Here's a search through 11 crystals that contain germanium for a minimum direct gap of 4.165 eV (tolerance 0.070 eV). Each minimum direct gap is an r2SCAN calculation in VASP 6.6.1, done one candidate at a time. Before these calculations, the structures had been relaxed with r2SCAN+rVV10, which is another method. Here are the candidates with their known mean atomic mass:

```
candidate          mean atomic mass (u)
ZnGeO2 (P4mm)                        43
GeBi2Se4 (R3m)                      115
GeBi2Te4 (R-3m)                     143
GeBi3SbTe7 (P3m1)                   143
GeBi3SbS7 (P3m1)                     87
GeSnS3 (P2_1/c)                      58
SiGe3 (Imm2)                         61
Lu2Ge2O5 (P-3m1)                     64
Ge2Bi2Se5 (P-3m1)                   106
Ca2GeSnF8 (P4mm)                     35
Ge2SeS (Amm2)                        64
```

Earlier results for crystals that contain germanium show that a higher mean atomic mass mostly goes with a smaller minimum direct gap, so that's a useful guide for picking the next candidate.

Starting with ZnGeO2, the calculated minimum direct gap is 2.178 eV. Too low. Moving to a lower mean atomic mass, the next candidate is Ca2GeSnF8 (35 u), which gives 4.172 eV. It's within the tolerance, so this is the one. Total: two runs.